# Strain normal to the plane of GaAlN2 (P3m1) as a function of biaxial strain in the (0001) plane

Calculations with PBEsol in VASP 6.6.1 were run to find the biaxial strain in the (0001) plane that brings the strain normal to the plane of GaAlN2 (P3m1) to 0.51 %, within 0.10 %. Calculations can only be run at -2, -1, +1 and +2 %.

With the first setting, +2 %, the value is -1.04 %.

Because a crystal that is stretched in a plane usually gets thinner across it, a value that is too low calls for a move toward -1 %. The run there gives 0.50 %.

With this, the search is complete after two runs.